The aim is to find the biaxial strain in the (0001) plane at which the mean nearest-neighbour distance of NbN (NiAs type) reaches 2.215 Å, within 0.001 Å. Calculations with MACE-MPA-0 in MACE answer this. Calculations could be carried out at -0.8, 0, +0.8 and +1.6 % and at no other settings.

At 0 %, the calculation yields 2.220 Å. The value obtained so far is too high. Since stretching a crystal usually moves its atoms apart, the search moves to −0.8 %. This run gives 2.215 Å. This is close enough to the target value of 2.215 Å. The search therefore ends.